Selection of a crystal with a prescribed surface energy from films with (11-20) faces that contain boron

Out of 12 films with (11-20) faces that contain boron, the search looks for one with a surface energy of 1.532 J/m² ± 0.080 J/m². Each candidate is calculated in turn with SevenNet-l3i5 in SevenNet 0.13.0. For reference, the mean nearest-neighbour distances of the candidates, taken from earlier calculations, are as follows.

| candidate | crystal structure | film | mean nearest-neighbour distance (Å) |
|---|---|---|---|
| AlB2AsP2(11-20) | P3m1 | 5.0 Å | 2.022 |
| Ta2BP(11-20) | R-3m | 5.0 Å | 2.285 |
| AlB2Sb2As(11-20) | P3m1 | 7.6 Å | 2.205 |
| AlB3N4(11-20) | P3m1 | 5.4 Å | 1.473 |
| NbB2(11-20) | P6/mmm | 10.8 Å | 1.990 |
| AlBAs2(11-20) | R3m | 5.6 Å | 2.103 |
| NbMoB4(11-20) | P6/mmm | 7.7 Å | 1.973 |
| GaBSbN(11-20) | R3m | 7.0 Å | 1.762 |
| MgFeB4(11-20) | P6/mmm | 6.0 Å | 1.891 |
| BP(11-20) | R-3m | 9.7 Å | 1.840 |
| AlBN2(11-20) | P3m1 | 5.7 Å | 1.551 |
| B2PN(11-20) | R3m | 8.6 Å | 1.624 |

For films with (11-20) faces that contain boron, earlier results indicate that mean nearest-neighbour distance and surface energy mostly rise together. Candidates with a larger mean nearest-neighbour distance are therefore expected to have a higher surface energy. NbMoB4(11-20) is taken first. Its surface energy comes out as 1.684 J/m². As the result exceeds the target, the next candidate should have a smaller mean nearest-neighbour distance. MgFeB4(11-20), with 1.891 Å, yields 1.567 J/m². As the result falls within the tolerance, this crystal is the one the search was for.